# Finding a target effective electron mass among crystals of four elements

Among 8 crystals of four elements, I looked for one with an effective electron mass of 0.283 mₑ to within 0.070 mₑ, running PBE in CP2K on one candidate after the other.

For each candidate, the band gap from earlier calculations is as follows.

| candidate | band gap (eV) |
|---|---|
| BaSrZr2O6 (Pmm2) | 3.18 |
| VBi2PO8 (I-4) | 2.31 |
| LaYSc2O6 (R32) | 3.93 |
| GeSnTeSe (R3m) | 0.41 |
| Li4PdPtF12 (R-3m) | 1.65 |
| Na2CrInO4 (C2/m) | 1.29 |
| LaY2ScO6 (P3m1) | 3.48 |
| YScAl2N4 (Pmm2) | 0.80 |

Earlier results for crystals of four elements show that those with a larger band gap mostly have a larger effective electron mass. That guides the choice of the next candidate.

1. For LaY2ScO6, the first candidate, the result is 1.338 mₑ.
2. The last result lies above the target. Going to a smaller band gap, the choice is VBi2PO8 with 2.31 eV, giving 2.219 mₑ.
3. VBi2PO8 broke the rule of thumb and moved the result away from the target, so more than the band gap is involved. The search continues. To bring the value down, the next candidate has a smaller band gap: GeSnTeSe (0.41 eV). The result is 0.308 mₑ.

That result is within the tolerance of the target, so this is the crystal the search was after.